In this example, the biaxial strain in the (100) plane is sought at which the mean nearest-neighbour distance of ZrTiN2 (P4/mmm) reaches 2.2403 Å, within 0.0006 Å. The question is answered by calculations with MACE-MPA-0 in MACE. For this question, the settings at which runs can be carried out are 0, +0.75, +1.5 and +2.25 %, and no others.

First, the calculation is run at 0 %, giving 2.2283 Å.
The result obtained so far is too low. This can be corrected by using the fact that stretching a crystal usually moves its atoms apart. On that basis +1.5 % is chosen, giving 2.2382 Å.
The last step went in the right direction but not far enough. The next run is therefore made further on, at +2.25 %, and gives 2.2406 Å.
The target is therefore met within the tolerance, and the search ends here after three runs.